**Thickness of a film with (100) faces as a control on the band gap of LiGeBO4 (I-4)**

Goal: a band gap of 5.22 eV for LiGeBO4 (I-4), within 0.05 eV, by choice of thickness of a film with (100) faces. The runs are done with HSE06 in the unnamed code. The crystal structures were relaxed with PBEsol before these calculations. The calculations can be set up for the following settings and no others: 4.5, 6.8, 9 and 11.3 Å.

Starting at 4.5 Å gives 3.93 eV. The first result, taken at an end of the range, was too low. This leaves only one direction open. Running with 9 Å gives 5.21 eV. This falls within the tolerance. The search is complete after two runs.